Electron affinity among films with (001) faces

Target: an electron affinity of 3.03 eV, within 0.20 eV. Candidates: 11 films with (001) faces. Method: revPBE in GPAW, one calculation at a time. The crystal structures were relaxed beforehand with a different method, PBE. From earlier calculations, the band gap is known for every candidate. It is listed below.

| candidate | crystal structure | film | band gap (eV) |
|---|---|---|---|
| CoSbS(001) | P2_13 | 11.7 Å | 0.191 |
| SrPbS2(001) | – | 12 Å, Pb at the surface | 1.475 |
| SnSe2(001) | Fd-3m | 11.1 Å | 0.315 |
| MgSiO3(001) | C2/c | 5.0 Å | 3.176 |
| GeO2(001) | P4_12_12 | 5.5 Å | 2.373 |
| GeSnO4(001) | P2_1/c | 7.7 Å | 1.133 |
| SrMgS2(001) | – | 12 Å, Mg at the surface | 1.891 |
| SrS(001) | – | 12 Å, Sr at the surface | 2.686 |
| HfTiO4(001) | P2/c | 5.1 Å | 2.756 |
| BaSrS2(001) | – | 12 Å, Ba at the surface | 2.291 |
| BaF2(001) | Pnma | 16.0 Å | 5.709 |

In films with (001) faces, the electron affinity is mostly smaller where the band gap is larger. Earlier results show this, and we use it to choose.

The search begins with CoSbS(001), whose electron affinity is 4.21 eV. Since the result is too high, the next candidate has a larger band gap. This is GeSnO4(001), with 1.133 eV. Its result: 5.76 eV. For GeSnO4(001) the value went the wrong way. The rule of thumb failed here. The band gap is not the only factor. The search continues. Since the result is too high, the next candidate has a larger band gap. This is MgSiO3(001), with 3.176 eV. Its result: 2.39 eV. A straight line through the last two results puts the target at a band gap of about 2.788 eV. Of the candidates left, HfTiO4(001) comes nearest, at 2.756 eV. It gives 3.17 eV. This is the crystal that was sought.